# Adjusting the maximum atomic spin moment of NaLiMn4S8 (F-43m) by varying the pressure

Target: a maximum atomic spin moment of 2.444 μB for NaLiMn4S8 (F-43m), within 0.006 μB, reached by adjusting the pressure. Method: PBEsol, in VASP. Within this protocol, a run can be made at each of 0, 5, 10 and 15 GPa, and at no setting outside this list.

The first run, at 0 GPa, gives 2.496 μB.

The value obtained at the extreme setting used first is too high. This leaves only the settings on one side to be examined, beginning with 5 GPa, for which the calculation gives 2.446 μB. With this the target of 2.444 μB is met within the tolerance, and the search is complete.